At what share of Se replaced by S does CdPb3Te2Se2 (R-3m) get a band gap of 0.583 eV, within 0.002 eV? Calculations with PBEsol in SIESTA answer that. Keep in mind that calculations could only be done for 0, 33.3, 50, 83.3 and 100 %.

First try: 33.3 %, which gives 0.509 eV. To see which way to go from a value that is too low, a second run at 0 % is needed. It gives 0.500 eV. On the other side, at 83.3 %, the result is 0.577 eV. Right direction, not far enough. Going further to 100 % gives 0.588 eV. No setting hits the target. The target of 0.583 eV lies between the results for 83.3 % and 100 %, two neighbouring settings, but neither is within tolerance. The closest is 100 % at 0.588 eV, and a straight line between the two results reaches the target at about 92 %.